# Which of the crystals with the Heusler structure has the wanted lattice parameter a

The target was a lattice parameter a of 6.051 Å, within 0.040 Å. The candidates were 10 crystals with the Heusler structure. I calculated one at a time, with PET-OMat-S in UPET.

Each candidate's mean atomic mass was already available:

```
candidate  mean atomic mass (u)
TiCr2Mo                   61.95
LaCeMg2                   81.91
LiInAg2                   84.38
AlGaRu2                   74.71
Co2NiGe                   62.30
AgAuPd2                  129.42
LiRh2As                   71.92
MnFe2Si                   48.68
TiTaRu2                  107.74
AlFeCo2                   50.17
```

Earlier results help here. For crystals with the Heusler structure, those with a higher mean atomic mass mostly show a larger lattice parameter a. So the mean atomic mass guides the search.

1. The first candidate was LiInAg2. Its lattice parameter a came out at 6.652 Å.
2. The value was too high, so the next candidate needed a lower mean atomic mass. Co2NiGe has 62.30 u. Its result was 5.664 Å.
3. A straight line through the two latest results hits the target at a mean atomic mass of about 70.95 u. The best match left is LiRh2As, at 71.92 u, and it gave 5.930 Å.
4. From the last two results, a linear estimate suggests a mean atomic mass of about 76.30 u. So I ran AlGaRu2, whose mean atomic mass of 74.71 u is closest. That gave 6.032 Å.

That matches 6.051 Å within the tolerance. This is the one. It took four runs.